The question is at which pressure the density of AlGa2InSb4 (Cm) reaches 5.88 g/cm³, within 0.03 g/cm³. This is answered by calculations with LDA in SIESTA. Apart from 0, 1.5, 3, 4.5 and 6 GPa, no settings are accessible to the runs.

At 0 GPa, a value of 5.36 g/cm³ is obtained.

The value so far is too low. Since pressure raises the density, the next run uses 3 GPa, which gives 5.65 g/cm³.

The linear estimate based on the last two points is about 5.4 GPa. Since 6 GPa is the nearest setting that can be used, it was run next and yields 5.88 g/cm³.

The target of 5.88 g/cm³ is thus met within tolerance, and the search stops here.

A summary of all runs, in the order of execution, is given here.

```
pressure (GPa)  density (g/cm³)
0                          5.36
3                          5.65
6                          5.88
```